### The thickness of a film with (11-20) faces at which Zn2CdO3 (P3m1) reaches a chosen mean nearest-neighbour distance

Using MACE-MPA-0 in MACE 0.3.16, we calculate the mean nearest-neighbour distance of Zn2CdO3 (P3m1) at several values of the thickness of a film with (11-20) faces until it reaches 1.9877 Å, within 0.0020 Å. Here the available settings are 5.1, 6.7, 8.4 and 10.1 Å, and results exist for no others.

At 6.7 Å, the first run gives a value of 1.9723 Å. This is too low, and with a single run it is not clear which way to go, so a second run is made at 10.1 Å. It gives 1.9928 Å. The target now lies between the results at 6.7 Å and 10.1 Å, so the next run is at 8.4 Å, between the two. It gives 1.9871 Å. This meets the target of 1.9877 Å within the tolerance, which ends the search.